### Finding the biaxial strain in the (0001) plane that gives TiS2 (CdI2 type) the required strain normal to the plane

This search finds the biaxial strain in the (0001) plane that brings the strain normal to the plane of TiS2 (CdI2 type) to −0.751 %, with a tolerance of 0.090 %. All runs were done with PBE+D3(BJ) in VASP 6.6.1. Only the settings -2.4, -1.2, +1.2 and +2.4 % can be used here, so any value in between has to be judged from these runs.

Run 1 is at +1.2 % and yields −0.484 %. The current value is too high, and a crystal that is stretched in a plane usually gets thinner across it. This points to +2.4 % as the next setting. The run gives −0.948 %. Between the neighbouring settings +1.2 % and +2.4 % the result passes through the target of −0.751 %, but neither setting lands inside the tolerance. The best available is +2.4 %, giving −0.948 %. A straight-line estimate places the crossing near +1.9 %.